### Adjusting pressure to set the mean nearest-neighbour distance of GeSb2S4 (R3m)

The question was at which pressure the mean nearest-neighbour distance of GeSb2S4 (R3m) reached 2.6640 Å, within 0.0020 Å. It was answered with rVV10 calculations in the unnamed plane-wave code. Runs were available for 0, 1.5, 3 and 6 GPa, and only for these.

The first run, at 0 GPa, gave 2.6900 Å. The result up to this point was too high, and pressure usually brings the atoms closer together. The search accordingly moved to 1.5 GPa, where the value was 2.6770 Å. From the last two runs, a linear estimate placed the target near 3.0 GPa. Since 3 GPa was the closest available setting, it was used, giving 2.6652 Å. This lay close enough to 2.6640 Å, and the search was ended after three runs.